## Pressure and the lattice parameter a of SrS (rock salt)

The task is to find the pressure at which the lattice parameter a of SrS (rock salt) reaches 6.0556 Å, within 0.0100 Å. PET-OMat-S calculations in UPET provide the answer. The setup permits calculations at 0, 2, 4, 6 and 8 GPa and at no other settings.

The search begins at 2 GPa, which gives 5.9872 Å. The current result is too low, and pressure usually shortens the lattice parameters. The search therefore tries 0 GPa next and obtains 6.0625 Å. That meets the target of 6.0556 Å within the tolerance, and the search stops.